At which pressure does the effective hole mass of Sr4ZrTi3O12 (Pmmm) reach 1.206 mₑ, to within 0.005 mₑ? We answer this with r2SCAN calculations in VASP. Structure relaxation had been done separately, with PBEsol. We can run the calculations at 0, 2, 4 and 6 GPa, and at no other settings.

At 0 GPa, the first result is 1.300 mₑ. Since the first run already used a setting at the edge of the range and gave too high a value, only one direction is left. The run with 2 GPa gives 1.286 mₑ. Still short of the target, so we move on to 6 GPa, which gives 1.208 mₑ. This is within the tolerance, so the search ends here.

The table below lists every run described above, in the order in which it was made.

| pressure (GPa) | hole mass (mₑ) |
|---|---|
| 0 | 1.300 |
| 2 | 1.286 |
| 6 | 1.208 |